# A search over the biaxial strain in the (010) plane for a desired mean nearest-neighbour distance in Cd3Te2Se (Imm2)

The question considered here is which biaxial strain in the (010) plane brings the mean nearest-neighbour distance of Cd3Te2Se (Imm2) to 2.709 Å, to within 0.001 Å. It is answered by calculations in SIESTA with WC. Runs were possible at -1.5, -0.75, 0, +0.75 and +1.5 % only, and the discussion below is confined to these settings.

A first run is made at +1.5 %, yielding 2.716 Å. At +0.75 %, the calculation gives 2.709 Å. This setting was selected because the preceding value was too high and because stretching a crystal usually moves its atoms apart. As this value is within the tolerance of the target, the search is concluded, having required two runs in total.